The search covers 12 films with (001) faces. Target: an electron affinity of 3.7 eV, within 0.1 eV. Each run is one PBE calculation in VASP 6.6.1 for one candidate.

From earlier calculations, the band gap of each candidate is known:

| candidate | crystal structure | film | band gap (eV) |
|---|---|---|---|
| Sc2AlN3(001) | C2/m | 17.7 Å | 0.652 |
| ScAlO3(001) | Pnma | 9.9 Å | 3.512 |
| PbTe(001) | rock salt | 16.4 Å | 0.900 |
| Si3Ge(001) | C2/m | 6.7 Å, H-capped | 1.661 |
| PbF2(001) | Pnma | 15.7 Å | 4.353 |
| Al4GeO8(001) | C2/m | 22.8 Å | 1.949 |
| RuTe2(001) | Pa-3 | 6.5 Å | 0.348 |
| SrSnO3(001) | Pnma | 5.8 Å | 1.904 |
| Rb2KI3(001) | – | 11 Å, Rb at the surface | 3.909 |
| CsCl(001) | rock salt | 3.5 Å | 4.353 |
| Nb3N5(001) | Cmcm | 5.2 Å | 0.500 |
| In2WO6(001) | P4_2/mnm | 14.5 Å | 1.229 |

Earlier results for films with (001) faces show that a larger band gap mostly goes with a smaller electron affinity. This guides the choice.

1. We start with Si3Ge(001). The result is 3.5 eV.
2. The result is below the target. Next: a crystal with a smaller band gap, namely In2WO6(001) (1.229 eV). Result: 3.5 eV.
3. This is too low. So the next crystal should have a smaller band gap. We take PbTe(001), with band gap 0.900 eV. It gives 3.7 eV.

So the search ends with this crystal, close enough to 3.7 eV.